## Searching among crystals that contain rubidium for a wanted longitudinal speed of sound

In this part I wanted to find out which of 10 crystals that contain rubidium has a longitudinal speed of sound of 2.163 km/s, within 0.100 km/s. I calculated the longitudinal speed of sound for one candidate at a time with MACE-MPA-0+D3(BJ) in MACE 0.3.16. From earlier calculations, I already knew the volume per atom of each candidate. These values are listed here:

```
candidate                  volume per atom (Å³)
CsRbNi2Cl6 (P-6m2)                        25.94
RbPbI3 (cubic perovskite)                 49.99
CsRbMnHgF6 (P4_2/mmc)                     17.83
CsRb3As4O8 (Pm)                           20.38
CsRbSnBr6 (F-43m)                         34.73
Rb3AuO2 (R-3c)                            24.97
CsRbAs2O4 (Pmc2_1)                        21.20
RbScHf2O6 (Amm2)                          13.98
RbLiTa2O6 (Fm-3m)                         12.78
Cs3RbAs4O8 (Pm)                           22.02
```

Among crystals that contain rubidium, a larger volume per atom mostly goes with a lower longitudinal speed of sound, according to earlier results. This helped me decide which candidate to try.

For CsRbAs2O4, the first candidate, I got a longitudinal speed of sound of 2.678 km/s. This was too high, so I chose a crystal with a larger volume per atom next: Rb3AuO2, whose volume per atom is 24.97 Å³. It gave 2.777 km/s. The result for Rb3AuO2 moved away from the target, against the rule of thumb, so the volume per atom is clearly not all that matters. I continued the search anyway. Because the result was too high, I looked for a larger volume per atom and chose CsRbSnBr6 at 34.73 Å³. I got 2.167 km/s. This crystal is the one I was looking for, so the search ended there.